# Setting the biaxial strain in the (0001) plane so that WMoSe4 (P-6m2) has the required density

The density of WMoSe4 (P-6m2) is to be brought to 8.01 g/cm³, within 0.02 g/cm³, by choosing the biaxial strain in the (0001) plane. Each run is a rev-vdW-DF2 calculation in VASP. Restrict the search to -2, -1, 0, +1 and +2 %, since these are the only settings at which runs can be carried out.

Run 1 at +2 %: 7.78 g/cm³. At present the value is too low. It is known that stretching a crystal usually lowers its density, so the search moves to +1 %. This gives 7.90 g/cm³.

A straight line through the last two runs reaches the target at about +0.1 %. The nearest available setting is 0 %, which gives 8.02 g/cm³. The result agrees with the target of 8.01 g/cm³ within the tolerance, so no further runs are needed.